To find which of 11 crystals of three elements reaches a density of 4.3 g/cm³, to within 0.2 g/cm³, the candidates go through PBE calculations in VASP one at a time.

What is known in advance is the mean atomic mass of each candidate, given in the following table.

\begin{tabular}{lrr}
\hline
candidate & structure & mean atomic mass (u) \\
\hline
YCo4Ni & P-6m2 & 64 \\
Nb2As3P & C2/m & 74 \\
Al2Ni9Pd & P4/mmm & 57 \\
Nb6AlPt & Pm-3 & 97 \\
YSbO4 & P2/c & 46 \\
Mg3Zn4O7 & R3m & 32 \\
TiNiGe2 & Pmn2\_1 & 63 \\
Ti4Al3Ga & Pmmm & 43 \\
SrCoO2 & P4/mmm & 45 \\
ZnNi2Cu & Heusler & 62 \\
MnInNi2 & Pm-3m & 72 \\
\hline
\end{tabular}

A pattern from earlier results for crystals of three elements helps here: those whose mean atomic mass is higher mostly have a density that is higher.

First up is YCo4Ni, which gives 7.7 g/cm³.

Since the result is too high, the search turns to Mg3Zn4O7, whose mean atomic mass is lower at 32 u. Its result is 4.3 g/cm³.

That is close enough to the target to end the search, after two runs, with this crystal.